### Finding a crystal with a given band gap among crystals that contain lithium

Which of 11 crystals that contain lithium has a band gap of 7.62 eV, within 0.20 eV? The band gap is calculated for one candidate at a time with PBE0@PBE in GPAW. Before these calculations, the structures were relaxed with PBE. The candidates and their known mean atomic masses:

```
candidate	mean atomic mass (u)
Na2LiGaAs2 (Cmce)	45.4
Li4TaSbO6 (C2)	35.5
LiTaO3 (R-3)	47.2
Li6AgBiO6 (R-3m)	32.5
NaLiS (half-Heusler)	20.7
KLiSnN2 (P-4m2)	38.6
LiCl (CsCl type)	21.2
Li2HClO (Pnma)	13.3
Na3LiCl4 (P-43m)	27.2
KNaLi2Se2 (P4mm)	39.0
LiYTeO (P3m1)	59.9
```

Earlier calculations on crystals that contain lithium show mean atomic masses and band gaps mostly moving in opposite directions: a higher mean atomic mass tends to come with a smaller band gap. The search relies on this.

The first calculation, for LiYTeO, gives a band gap of 1.86 eV. To raise the value, the next choice has a lower mean atomic mass: Na3LiCl4, with 27.2 u, giving 7.03 eV. Drawing a straight line through the last two points gives a mean atomic mass of about 23.5 u for the target. LiCl, with 21.2 u, is the nearest remaining candidate and gives 6.32 eV. The result for LiCl moved away from the target, against the rule of thumb, so the mean atomic mass is not all that counts. The search continues. Since the value falls short of the target, we pick Li2HClO, with a lower mean atomic mass of 13.3 u. Its result is 7.63 eV. This crystal is the match, and the search concludes.